Using PBE in VASP, we look for the biaxial strain in the (0001) plane at which the density of states near the Fermi level of V3IrO6 (R3m) equals 0.589 states/eV per atom to within 0.006 states/eV per atom. We can run the calculation at -3, -1.5, 0, +1.5 and +3 %, and at no other setting.

A first run at 0 % yields 0.628 states/eV per atom. This is too high, and one run does not tell us which way to go, so a second run is made at -3 %. It gives 0.572 states/eV per atom. The last two points, joined by a straight line, suggest about -2.1 %. We take the nearest available setting, -1.5 %, which gives 0.602 states/eV per atom. This search finds no suitable setting. The results for -3 % and -1.5 % lie on opposite sides of 0.589 states/eV per atom, and neither is within the tolerance. The nearer is -1.5 %, at 0.602 states/eV per atom. If the result changes linearly between them, the target corresponds to about -2.1 %.